We seek the strain along [001] under uniaxial stress at which the uniaxial stress of TiO2 (Pbcn) comes to 2.80 GPa, within 0.30 GPa. Each run is a calculation with LDA in VASP. Calculations can be run only at the settings -1, -0.5, +0.5 and +1 %.

A first calculation at -1 % gives -2.71 GPa. At this stage the value is too low. Because more stretching needs more tensile stress, the search moves to -0.5 %. The result is -1.36 GPa. A linear estimate from the last two runs puts the target near +1.04 %. We run at +1 %, the closest available setting, and obtain 2.78 GPa. This meets the target of 2.80 GPa within the tolerance. The search stops after three runs.